At which biaxial strain in the (010) plane does the density of NbSb2 (C2/m) reach 8.20 g/cm³, within 0.02 g/cm³? We answer this with PBE calculations in VASP 6.6.1. The accessible settings are restricted to -3.6, -2.4, -1.2 and 0 %.

The first run, at 0 %, gives 8.08 g/cm³.

The value obtained so far is too low. It is known that stretching a crystal usually lowers its density, so the search moves to -1.2 % and obtains 8.20 g/cm³. This lies within the tolerance, and the search ends after two runs.